A crystal with a minimum direct gap of 5.413 eV, within 0.200 eV, is sought among 11 crystals of four elements. One candidate at a time is calculated with HSE03 in VASP. Structure relaxation had been done separately with PBE.

The candidates and their known mean atomic masses are listed below.

| candidate | structure | mean atomic mass (u) |
|---|---|---|
| CsTi2BiO6 | P4/mmm | 53 |
| Y2SiGeO7 | Cm | 36 |
| Al2GaSb2As | P3m1 | 74 |
| HfFe2PbO6 | R3 | 59 |
| SrTi2PbO6 | P4mm | 49 |
| ScGaSi2O7 | C2 | 26 |
| BaZnPF | P4/nmm | 63 |
| La3Ti2N3O4 | Immm | 52 |
| KNaNb2O6 | R3m | 34 |
| Y3GaIn2N6 | P4mm | 54 |
| BaZnAsF | P4/nmm | 74 |

We rely on a trend found in earlier results for crystals of four elements. A higher mean atomic mass there mostly comes with a smaller minimum direct gap. This trend informs which candidate to try.

Starting with Y3GaIn2N6, the result is 1.250 eV.

This result is too low, so the next candidate should have a lower mean atomic mass. It is ScGaSi2O7, with a mean atomic mass of 26 u, and gives 5.548 eV.

The crystal therefore meets the target. No further candidates were examined.